Suppose we need a formation energy of -1.8220 eV/atom, within 0.1000 eV/atom, and have 12 crystals that contain titanium to choose from. Using MACE-MPA-0 in MACE 0.3.16, we calculate the formation energy of one candidate after another.

Each candidate's mean nearest-neighbour distance is known from earlier calculations and is shown below.

| candidate | structure | mean nearest-neighbour distance (Å) |
|---|---|---|
| HfTi3N4 | Cmmm | 2.149 |
| Ti2TaRuO8 | Immm | 1.985 |
| La2ZrTiO7 | Cmc2_1 | 2.047 |
| TiSi2SnO8 | Pm | 1.860 |
| TiFeSb | half-Heusler | 2.570 |
| Sr2ZrTiSe6 | P4/mmm | 2.730 |
| BaCaZrTiO6 | F-43m | 2.173 |
| Hf3TiN4 | Pm-3m | 2.240 |
| Ti3Al | P6_3/mmc | 2.829 |
| Ti2RuMo2 | I4/mmm | 2.673 |
| TiMo3CN | Imm2 | 2.075 |
| TiSi2O6 | C2 | 1.652 |

In earlier results for crystals that contain titanium, the formation energy mostly rises with the mean nearest-neighbour distance, so a larger mean nearest-neighbour distance points to a higher formation energy. This guides our choice.

The calculation for La2ZrTiO7, the first candidate, gives -3.5258 eV/atom. This lies below the target. A crystal with a larger mean nearest-neighbour distance comes next, namely TiFeSb (2.570 Å), and the result is -0.3963 eV/atom. The last two results give a linear estimate of about 2.332 Å for the mean nearest-neighbour distance. Of the remaining crystals, Hf3TiN4, at 2.240 Å, is nearest, and it gives -1.8008 eV/atom. This crystal meets the target within the tolerance, and the search ends after three runs.